Screening crystals that contain yttrium for a target mean nearest-neighbour distance

Which of 16 crystals that contain yttrium has a mean nearest-neighbour distance of 2.3375 Å, within 0.0300 Å? I calculate the mean nearest-neighbour distance candidate by candidate with PBEsol in the unnamed plane-wave code.

Known beforehand is the mean atomic mass of each candidate, as listed here:

| candidate | structure | mean atomic mass (u) |
|---|---|---|
| YSc2GaSiO8 | Cm | 31.12 |
| YGaPt2 | P6_3/mmc | 137.20 |
| Y3Ga2InN6 | P3m1 | 50.42 |
| Y5ScAs3Te3 | Cm | 91.42 |
| Y2ScCuAg2O6 | C2 | 49.84 |
| YSc3Cu4 | Im-3m | 59.74 |
| YCuTe2 | I-42d | 101.91 |
| Y2O3 | P-3m1 | 45.16 |
| Cs2YCuBr6 | Fm-3m | 89.77 |
| Y2Sc2O | P4/mmm | 56.74 |
| Y2I2NCl | P-4m2 | 80.18 |
| Y2Bi3SbBr2O8 | I4mm | 75.89 |
| YBi3Se2O4 | Amm2 | 93.78 |
| Y2AlN3 | P6_3mc | 41.14 |
| LaLuY2O6 | P3m1 | 58.77 |
| SrYCoO4 | Cmcm | 42.78 |

For crystals that contain yttrium, earlier results show the mean atomic mass and the mean nearest-neighbour distance mostly rising together: a higher mean atomic mass, a larger mean nearest-neighbour distance. I choose the candidates with this in mind.

Run 1: SrYCoO4, with a mean nearest-neighbour distance of 2.0154 Å. The last value is too low. I continue with Y2Bi3SbBr2O8, whose mean atomic mass of 75.89 u is higher, and get 2.3540 Å. With this crystal the target is met, and I end the search after two runs.